Among 11 crystals that contain bromine, which one has a mean nearest-neighbour distance equal to 3.2383 Å, to within 0.0400 Å? We answer this by calculating the mean nearest-neighbour distance of candidates in turn, using CHGNet 0.3.0 in the chgnet package. The table lists the candidates together with their mean atomic masses, which are already known.

| candidate | mean atomic mass (u) |
|---|---|
| Ba2Fe2Se2Br2O (I4/mmm) | 80.0 |
| Mg4PBr5 (P-62m) | 52.8 |
| CaFeBrO2 (C2/m) | 41.6 |
| NaYAsBr (P4/mmm) | 66.7 |
| KBrO3 (R3m) | 33.4 |
| CaBr2 (fluorite) | 66.6 |
| Rb2SiI5Br (I4mm) | 101.5 |
| K2ReBr6 (Fm-3m) | 82.6 |
| CsPbBr3 (cubic perovskite) | 116.0 |
| RbBr (rock salt) | 82.7 |
| CsCaBr3 (cubic perovskite) | 82.5 |

Previous results for crystals that contain bromine suggest that a higher mean atomic mass generally accompanies a larger mean nearest-neighbour distance. The choice of candidate is guided by this.

1. The first candidate is KBrO3, whose mean nearest-neighbour distance comes out at 1.9393 Å.
2. The target has not been reached, and so the next choice is CsPbBr3, with a higher mean atomic mass (116.0 u). This gives 3.2633 Å.

This is the crystal that meets the target of 3.2383 Å, and we stop after two runs.